## Picking one of the crystals that contain hafnium by its band gap

The target is a band gap of 2.17 eV, with a tolerance of 0.10 eV. There are 10 crystals that contain hafnium to choose from. We calculate them one at a time, with PBE in CP2K.

Before we start, let us look at what is known. Earlier calculations provide the mean nearest-neighbour distance of each candidate. The table lists them.

| candidate | structure | mean nearest-neighbour distance (Å) |
|---|---|---|
| HfSnPb2O6 | I4/m | 2.204 |
| HfSnS4 | R-3m | 2.666 |
| HfCoNiSi2 | I-4m2 | 2.383 |
| HfSi2GeO8 | P222_1 | 1.826 |
| HfGeO4 | I-4m2 | 1.960 |
| HfO2 | Fd-3m | 1.937 |
| HfVB2 | P4/mmm | 2.281 |
| HfTi3O8 | P2 | 1.904 |
| HfPdSi | Pnma | 2.575 |
| HfCr3N4 | Pm-3m | 2.147 |

For crystals that contain hafnium, a larger mean nearest-neighbour distance mostly goes with a smaller band gap. Earlier results show this. It helps us pick the next candidate. Our first choice is HfSnS4. For it we obtain 0.00 eV. The target is higher than this. We move to a crystal with a smaller mean nearest-neighbour distance. That is HfVB2, at 2.281 Å. The result is 0.00 eV. The result is below what we want. We turn to HfO2, which has a smaller mean nearest-neighbour distance of 1.937 Å. Its calculation gives 4.88 eV. A straight line through the last two results puts the target at a mean nearest-neighbour distance of about 2.128 Å. Of the remaining candidates, HfCr3N4 comes nearest (2.147 Å), and it gives 0.00 eV. A linear estimate from the last two results places the target near a mean nearest-neighbour distance of 2.054 Å. The closest remaining candidate is HfGeO4, at 1.960 Å, giving 2.61 eV. This search ends without finding the wanted crystal. The results so far narrow the mean nearest-neighbour distance down to a range. The search rule narrows it in the same way. That range runs from 1.960 Å to 2.147 Å. No untried candidate has a mean nearest-neighbour distance inside it. The closest we came was HfGeO4, at 2.61 eV.